The aim here is to find the pressure at which WMoO6 (P4mm) attains a maximum zone-centre phonon frequency without LO shift of 1060.39 cm⁻¹, to within 4.00 cm⁻¹. The answer comes from calculations with PBEsol, run in VASP. Calculations are available only at the following settings: 0, 3, 6 and 9 GPa.

A first calculation at 0 GPa yields 1009.11 cm⁻¹.

With the extreme setting of the first run giving too low a result, every remaining candidate lay on a single side of it. Of these, 6 GPa was tried next, and the calculation returned 1049.46 cm⁻¹.

The two latest results, joined by a straight line, suggest about 7.6 GPa. At 9 GPa, the closest available value, the calculation gives 1068.69 cm⁻¹.

None of the available settings reproduces 1060.39 cm⁻¹ within the tolerance. The two adjacent settings 6 GPa and 9 GPa give results on either side of it. The closest is 9 GPa, at 1068.69 cm⁻¹, while a straight line drawn between the two results crosses the target at approximately 7.7 GPa.